This section describes a search for the biaxial strain in the (001) plane at which the calculated band gap of Te2C (Pbcn) equals 0.99 eV within 0.02 eV. All runs used r2SCAN as implemented in GPAW 26.7.0. All calculations used structures that had been relaxed beforehand with HSE06+D3. Runs are available at -2.4, -1.2, 0, +1.2 and +2.4 % and at no other settings.

We began at 0 %, which yields 1.22 eV. The value is too high. A further run at -2.4 % was needed to determine the direction of the trend, and gives 0.99 eV. The target of 0.99 eV is met at -2.4 %, where the value is 0.99 eV. This required two runs in total.